For Ca2Si2As3Br3 (Cm), I searched for the share of As replaced by P that sets its volume per atom to 25.96 Å³, within 0.09 Å³, using PBEsol in VASP 6.6.1. I could only run the calculations at 0, 33.3, 66.7 and 100 %, so the answer has to come from those settings.

At 0 %, the result is 26.82 Å³. At the edge of the available range, the first setting gives a value above the target. The search is thus restricted to one side. Setting 33.3 % is tried next and yields 26.12 Å³. I moved the right way but fell short, so next came 66.7 %, which gives 25.68 Å³. The search finishes without a match. The target of 25.96 Å³ falls between the results for the neighbouring settings 33.3 % and 66.7 %, yet both miss it by more than the tolerance. I would pick 33.3 %, at 26.12 Å³, as the closest, and a straight line between the two results crosses the target at roughly 45 %.